Using rev-vdW-DF2 in VASP, I searched for the pressure at which ZnSnO2 (P2_1/m) has a mean nearest-neighbour distance of 2.0187 Å, within 0.0010 Å. Runs were only possible at 0, 5, 10 and 15 GPa, so the answer is limited to those points.

At 0 GPa, the first calculation comes out at 2.0460 Å. Here the physics helps: pressure usually brings the atoms closer together. With the current value too high, the search moves to 5 GPa, giving 2.0345 Å.

Based on a straight line through the previous two runs, about 11.9 GPa should do it. Running at 10 GPa, the nearest option, gives 2.0253 Å. From a linear estimate through the last two runs, the target should be near 13.6 GPa. The closest available setting, 15 GPa, gives 2.0184 Å. That is within tolerance of the target, so the search stops here.